Using r2SCAN in the unnamed plane-wave code, we calculate the work function of 11 films that contain silicon one by one until one reaches 3.1 eV within 0.1 eV.

The following table collects the mean nearest-neighbour distance of the candidates, taken from earlier calculations.

| candidate | crystal structure | film | mean nearest-neighbour distance (Å) |
|---|---|---|---|
| LaRhSi(001) | P2_13 | 9.5 Å | 2.50 |
| Si2GeSnC2(100) | Imm2 | 4.7 Å | 2.00 |
| CoNi3Si4(001) | – | 11 Å, Co at the surface | 2.25 |
| TaW2Si6(100) | C2/m | 15.8 Å | 2.58 |
| LaNi2SiSn(100) | I4mm | 8.5 Å | 2.41 |
| SiC(100) | C2/m | 5.0 Å | 1.69 |
| WMo3Si2Ge2(100) | – | 10 Å, W at the surface | 2.50 |
| TiNiSi4(11-20) | R-3m | 7.3 Å | 2.32 |
| TaWSi4(010) | Cmmm | 12.0 Å | 2.55 |
| SrSi2(001) | P4_332 | 6.5 Å | 2.62 |
| BaSi2(10-11) | P6/mmm | 17.3 Å | 2.70 |

The choice follows a trend in earlier results for films that contain silicon: a larger mean nearest-neighbour distance usually comes with a smaller work function.

Our first calculation, on SrSi2(001), returns 3.4 eV.

Since the value lies above the target, we choose a larger mean nearest-neighbour distance and calculate BaSi2(10-11) (2.70 Å), which gives 3.1 eV.

This crystal is the one the search looks for, so it ends here.